## Tuning the Fermi velocity of Nb2VRe (P2/m) by strain along [010] under uniaxial stress

Goal: a Fermi velocity of 4.91 ×10⁵ m/s (within 0.02 ×10⁵ m/s) for Nb2VRe (P2/m), reached by changing the strain along [010] under uniaxial stress. Calculations were done with r2SCAN+rVV10 in VASP. Before these calculations, all structures had already been relaxed with PBEsol. Only the settings -1, 0, +1 and +2 % were available for the runs.

At 0 %, the first calculation gave 5.17 ×10⁵ m/s. Because the value was too high and one run gave no direction, we made a second run at +1 %. It came out at 5.05 ×10⁵ m/s. Following a straight line through the last two points, the target should be reached near +2.2 %. We used +2 %, the nearest available setting, and obtained 4.92 ×10⁵ m/s. This was close enough to 4.91 ×10⁵ m/s, which ended the search after three runs.